# Finding the biaxial strain in the (001) plane that gives IrWO5 (Amm2) the wanted mean nearest-neighbour distance

Problem: at which biaxial strain in the (001) plane does the mean nearest-neighbour distance of IrWO5 (Amm2) reach 1.8952 Å, to within 0.0020 Å? We answer this with MACE-MPA-0 calculations in MACE 0.3.16. Keep in mind that calculations are available only at -1.6, -0.8, 0, +0.8 and +1.6 %, so the answer has to be one of these settings.

The first run, at +0.8 %, gives 1.9273 Å. So far the result is too high. Recall that stretching a crystal usually moves its atoms apart. Following that, we try 0 % next and obtain 1.9170 Å.

Fitting a straight line to the last two results suggests -1.69 %. Rounding to the nearest available setting, we run -1.6 % and get 1.8965 Å. The result lies within the tolerance, and we are done.